Using PBE in the unnamed plane-wave code, the thickness of a film with (11-20) faces was adjusted from run to run to bring the band gap of Mg2Cd2TeSe3 (P3m1) to 2.491 eV, within 0.040 eV. The available settings are limited to 4.4, 6.6, 8.8 and 11 Å.

Starting at 11 Å, the value obtained is 1.716 eV. An undershoot at the very first run, which used the outermost setting, leaves a single direction open. Moving one step in that direction, to 6.6 Å, gives 2.037 eV. Still short of the target, though heading the right way. Continuing to 4.4 Å gives 2.491 eV. That lies close enough to 2.491 eV, and the search stops after three runs.